The question here is at which strain along [110] under uniaxial stress the band gap of ZrHfTi2O8 (P422) reaches 3.31 eV, within 0.01 eV. We answer it with r2SCAN calculations in VASP. Runs can only be done at the following settings: -4.5, -3, -1.5 and 0 %.

The first run, at -4.5 %, gives 3.26 eV. The first run already used the setting at one end of the range, and the result came out too low. That leaves only the settings on one side, so the next run uses -3 %, which gives 3.32 eV. The target of 3.31 eV is met within the tolerance, and the search ends here.